Goal of this workflow: a density of 10.973 g/cm³ (within 0.020 g/cm³) for NbCoPb (half-Heusler), reached by adjusting the biaxial strain in the (110) plane. Each run is a PET-OMAD-S calculation in UPET 0.3.1. Calculations are possible at 0, +1.5, +3 and +4.5 %, and at no other settings.

Our first setting is 0 %, which gives 11.121 g/cm³.

The current result is too high. It is known that stretching a crystal usually lowers its density, so the search continues with +1.5 %. This gives 10.966 g/cm³. This meets the target within the tolerance. The search took two runs in total.